## Screening crystals of three elements for a given mean nearest-neighbour distance

This section asks which of 9 crystals of three elements reaches a mean nearest-neighbour distance of 1.81 Å, to within 0.03 Å. Candidates are calculated one by one with LDA in SIESTA. The table below gives the known mean atomic mass for every candidate.

| candidate | mean atomic mass (u) |
|---|---|
| Ga2SbAs (P-4m2) | 84.03 |
| LiNbO3 (P4/mbm) | 29.57 |
| Li4VO4 (I-4) | 15.86 |
| Pt2TeSe3 (P3m1) | 125.78 |
| ReW2O9 (P-3m1) | 58.16 |
| CrMoO6 (P4/mmm) | 30.49 |
| TiPtSi (Pnma) | 90.34 |
| Zn2Sn3S5 (I4/mmm) | 64.72 |
| TiSnCl6 (Fm-3m) | 47.41 |

The choice of candidates rests on earlier results for crystals of three elements. In these, the mean nearest-neighbour distance is mostly larger where the mean atomic mass is higher.

The first calculation is for Ga2SbAs. It yields a mean nearest-neighbour distance of 2.52 Å. The result is above the target. The next candidate, Li4VO4, has a lower mean atomic mass of 15.86 u and gives 1.81 Å. This crystal is therefore the one that was sought.